**Reaching a target basal-plane lattice thermal conductivity at 300 K in LiSiBO4 (I-4) by varying the biaxial strain in the (001) plane**

The task is to find the biaxial strain in the (001) plane that brings the basal-plane lattice thermal conductivity at 300 K of LiSiBO4 (I-4) to 28.0 W/(m K), within 0.4 W/(m K). Each run is a PBEsol calculation in VASP 6.6.1. Runs are available only at -0.8, 0, +0.8 and +1.6 %.

We begin at 0 %. The result is 25.9 W/(m K). We are below the target. To learn the direction, a second run is needed. At +0.8 % it gives 23.3 W/(m K).

A straight line through the last two runs reaches the target at about -0.65 %. The nearest available setting is -0.8 %. It gives 28.0 W/(m K). That result is close enough to the target of 28.0 W/(m K). The search stops here.